Question: which of 11 crystals of three elements has a mean nearest-neighbour distance of 2.40 Å, within 0.04 Å? Mean nearest-neighbour distance was calculated one candidate at a time with SevenNet-l3i5+D3(BJ) in SevenNet. Mean atomic mass is available for all candidates beforehand:

```
candidate,structure,mean atomic mass (u)
CaZrO3,I4/mcm,35.86
InAlN2,Pmn2_1,42.45
AlIn2P3,P3m1,58.26
Ga4Se3S,Cm,68.48
Sn2Se3S,P3m1,84.40
MgTiSe3,P4mm,61.82
Bi2Se2S,R-3m,121.59
Ba2PCl,R-3m,85.27
ZrGeO4,Cmmm,37.98
GeSnO4,P2_1/c,42.56
La2H2C,I-4m2,58.37
```

Among crystals of three elements, a higher mean atomic mass has mostly gone with a larger mean nearest-neighbour distance in earlier results, so the search uses that.

GeSnO4 first: 1.93 Å. Below target, so the next candidate has a higher mean atomic mass: Ga4Se3S at 68.48 u. It gives 2.42 Å. This crystal meets the target within the tolerance. Total: two runs.